To find a band gap of 0.6 eV within 0.1 eV among 9 crystals that contain aluminium, the candidates are calculated one by one with G0W0@PBE in VASP. Before these calculations, all structures were relaxed with PBEsol.

For all candidates, the mean atomic mass is already available, as listed below.

| candidate | mean atomic mass (u) |
|---|---|
| Al4Sb3P (P-43m) | 63.0 |
| LaScAl2O6 (P-3m1) | 33.4 |
| YAlN2 (R-3m) | 36.0 |
| Al2GaInSe2S4 (Pm) | 52.5 |
| Al3As2P (I-4m2) | 43.6 |
| Al3GaSb4 (P-4m2) | 79.7 |
| Al3InAs2P2 (P-4m2) | 50.9 |
| ScAl2GaN4 (Pm) | 28.1 |
| AlTlAsP (P3m1) | 84.3 |

Within crystals that contain aluminium, earlier results link a higher mean atomic mass to a smaller value of band gap in most cases. The candidates are chosen accordingly. Starting with Al4Sb3P, the band gap is found to be 1.4 eV. Too high a value calls for a higher mean atomic mass, so Al3GaSb4 (79.7 u) follows. It gives 1.3 eV. This result is too high, so the next candidate has a higher mean atomic mass: AlTlAsP, with 84.3 u. It gives 0.6 eV. This crystal fulfils the condition, which concludes the search.